To find which of 9 crystals of three elements has an effective electron mass of 0.254 mₑ within 0.020 mₑ, I calculated the candidates one by one using GPAW 26.7.0 at the GLLB-SC level. All structures had first been relaxed using r2SCAN. I list below the band gap of the candidates, as known from earlier calculations.

| candidate | structure | band gap (eV) |
|---|---|---|
| CsTlF3 | Fm-3m | 3.48 |
| SiGeO4 | Cmmm | 5.51 |
| Ga4As3F3 | Cm | 1.57 |
| SiGe3O8 | C2/m | 4.46 |
| Zr3Si3N8 | P-6 | 4.02 |
| YGaN2 | P-4m2 | 1.55 |
| Si2SnO6 | C222 | 6.47 |
| Sc2GaN3 | I4/mmm | 1.94 |
| HfZnN2 | R-3m | 3.10 |

For crystals of three elements, earlier results indicate that the effective electron mass is mostly larger where the band gap is larger. I chose the candidates accordingly.

A first calculation for SiGeO4 gave 0.389 mₑ. The value was too high. SiGe3O8 has a smaller band gap (4.46 eV) and gave 0.337 mₑ. A straight line through the last two results put the target at a band gap of about 2.78 eV. Of the remaining candidates, HfZnN2 came nearest (3.10 eV) and gave 0.591 mₑ. HfZnN2 did not follow the expected trend, and its result lies further from the target. Factors other than the band gap evidently play a part. With the result too high, a smaller band gap was called for, and YGaN2 (1.55 eV) came next, giving 0.245 mₑ. Its value matches the target of 0.254 mₑ within the tolerance, so this is the crystal I was looking for.